**Finding the biaxial strain in its plane that gives MgSn3O4 (single layer) its wanted film height**

The task: find the biaxial strain in its plane that gives MgSn3O4 (single layer) a film height of 2.33 Å, within 0.01 Å. We use PBEsol in Quantum ESPRESSO. The available runs use -0.75, 0, +0.75 and +1.5 %, and nothing lies in between.

The search begins at 0 %, which gives 2.38 Å. We need a second point, because the value is too high and one run does not show the way. At +1.5 % we get 2.33 Å. This meets the target of 2.33 Å within the tolerance, after two runs in total.